At what strain along [001] under uniaxial stress does Si3Ge2SnN8 (Pm) reach a uniaxial stress of 2.4 GPa, within 0.4 GPa? Calculations with PBE in the unnamed code can answer that, as follows. The set of settings is fixed at -2, -1, +1 and +2 %, and runs outside that set are not possible.

A first run at -2 % comes out at -4.3 GPa. Here it helps to recall that more stretching needs more tensile stress. The value is currently too low, so the next run uses -1 % and gives -2.2 GPa. Drawing a straight line through the last two points puts the target near +1.2 %. I used +1 %, the closest available setting, and got 2.2 GPa. This result is close enough to 2.4 GPa, and the search ends after three runs.